This entry records the search for the biaxial strain in the (001) plane at which the density of Zr2TaNbN4 (Pmm2) reaches 9.382 g/cm³, within 0.020 g/cm³. Each run is a PBEsol calculation performed in Quantum ESPRESSO 7.5. Calculations are available only at the following settings: -1, 0, +1 and +2 %.

At 0 %, the initial calculation yields 9.630 g/cm³. So far the result is too high. It is known that stretching a crystal usually lowers its density. The search therefore moves to +1 %, which yields 9.500 g/cm³. A linear estimate based on the last two results places the target near +1.9 %. The closest setting that can be used is +2 %, and it yields 9.368 g/cm³. The deviation from the target is within the tolerance, and the search stops here.

A complete list of the runs, arranged in the order in which they were made, is given in the table below.

| strain (%) | density (g/cm³) |
|---|---|
| 0 | 9.630 |
| 1 | 9.500 |
| 2 | 9.368 |